We look for a crystal with a lattice parameter a of 3.889 Å, allowing 0.040 Å. There are 9 candidates, all crystals of space group P-4m2. The calculations use PBE+D3 in GPAW, one candidate at a time.

For every candidate, the mean atomic mass is already available:

| candidate | mean atomic mass (u) |
|---|---|
| CdHgBr4 | 105.4 |
| GaInN2 | 53.1 |
| Ga2SbP | 73.0 |
| GaAlAs2 | 61.6 |
| In2SbP | 95.6 |
| SiPbC2 | 64.8 |
| In2AsP | 83.9 |
| HgCdTe2 | 142.1 |
| AlGa2InP4 | 50.6 |

For crystals of space group P-4m2, those with a higher mean atomic mass mostly have a larger lattice parameter a. This guides the choice.

Start with GaInN2. The result is 3.375 Å.

The result is below the target. We pick a crystal with a higher mean atomic mass. This is In2SbP, at 95.6 u. It gives 4.404 Å.

A straight line through the last two results puts the target at a mean atomic mass of about 74.3 u. Of those left, Ga2SbP comes nearest, with 73.0 u. It gives 4.124 Å.

The value is too high. A lower mean atomic mass should help, so we try GaAlAs2 (61.6 u). It gives 4.045 Å.

Answer: none. After four runs, the wanted mean atomic mass should fall between 53.1 u and 61.6 u. None of the remaining candidates has a mean atomic mass in that interval. The nearest result was GaAlAs2's, at 4.045 Å.